Aim: among 10 films with (11-20) faces, find one with a surface energy of 2.1 J/m², within 0.1 J/m². Candidates are calculated one by one with PBEsol in GPAW.

The table lists the mean nearest-neighbour distance for each candidate, taken from earlier calculations.

```
candidate        crystal structure   film  mean nearest-neighbour distance (Å)
InBiTe2(11-20)                R-3m  6.7 Å                                3.060
CoCu2(11-20)             CdI2 type  3.7 Å                                2.377
LuYO3(11-20)              P6_3/mmc  7.3 Å                                2.112
In2SbP(11-20)                 P3m1  8.7 Å                                2.590
SrSi2(11-20)                  R-3m  3.9 Å                                2.529
TaGe2Sb(11-20)                 R3m  3.7 Å                                2.509
Ti2CO(11-20)                  R-3m  9.0 Å                                2.059
TiNbC2(11-20)                 R-3m  4.6 Å                                2.132
ScAlInN3(11-20)               P3m1  7.8 Å                                2.071
AlInAs2(11-20)                 R3m  6.2 Å                                2.494
```

Among films with (11-20) faces, a larger mean nearest-neighbour distance has mostly gone with a lower surface energy in earlier results. The search uses this as a guide, within films with (11-20) faces. The first candidate is ScAlInN3(11-20), with a surface energy of 2.3 J/m². Above the target, so the search moves to a larger mean nearest-neighbour distance. TiNbC2(11-20), with 2.132 Å, gives 3.8 J/m². For TiNbC2(11-20), the result moved away from the target rather than towards it. Mean nearest-neighbour distance is therefore not the whole story. The search continues. Since the value is too high, SrSi2(11-20) is chosen for its larger mean nearest-neighbour distance of 2.529 Å. Its result is 0.8 J/m². A straight line through the last two results puts the target at a mean nearest-neighbour distance of about 2.357 Å. Of those left, CoCu2(11-20) comes nearest (2.377 Å) and gives 2.2 J/m². This is the crystal that was looked for, so the search ends here.